Goal for BeSe (zinc blende): find the share of Be replaced by Mn at which its shear modulus reaches 22 GPa, within 2 GPa. We calculate this with PBEsol in VASP. The available settings are limited to 0, 25, 50, 75 and 100 %, and the answer must be sought among these.

We started at 100 % and got 12 GPa. Since the first run already used an extreme setting and its value was too low, the search can only move one way. 75 % is next and gives 17 GPa. From a straight line through the two latest results, the target should be near 50 %. At 50 %, the closest option, the result is 23 GPa. That matches 22 GPa within the tolerance. Search finished.